Task: among 13 films that contain mercury, find one with an electron affinity of 4.32 eV, within 0.03 eV. Each candidate is calculated separately with HSE06 in VASP. Structures were not relaxed with the method used here but earlier, with r2SCAN. For each candidate, the band gap was obtained in earlier calculations. The values are collected here.

```
candidate          crystal structure    film  band gap (eV)
CdHgTeS(11-20)                  P3m1   8.7 Å          1.883
ZnHgSe2(11-20)                   R3m  10.4 Å          1.709
ZnHgSeS(11-20)                   R3m   6.0 Å          2.302
HgTe(110)                zinc blende   9.2 Å          1.339
MgHg2Te2S(11-20)                P3m1   8.9 Å          1.849
Ag2HgGeSe4(100)                I-42m   8.8 Å          1.070
HgS(110)                 zinc blende   4.2 Å          2.075
Cd2HgTe2Se(11-20)               P3m1   9.0 Å          1.758
GaHgSbTe(11-20)                  R3m   4.4 Å          1.840
ZnHgTeSe(11-20)                  R3m   6.4 Å          1.942
ZnHg4Te5(11-20)                  R3m   4.5 Å          2.102
HgSe(11-20)                 wurtzite   8.9 Å          1.544
ZnHgS2(10-10)                 P6_3mc  10.2 Å          1.657
```

To pick the next candidate, we use a trend seen in earlier results for films that contain mercury: a larger band gap mostly comes with a smaller electron affinity. The first candidate is Ag2HgGeSe4(100), with an electron affinity of 5.12 eV. Since the result is too high, we pick a crystal with a larger band gap, namely ZnHgSe2(11-20) (1.709 eV), and get 4.31 eV. Since the result lies within the tolerance, the search is over and this crystal is the one sought.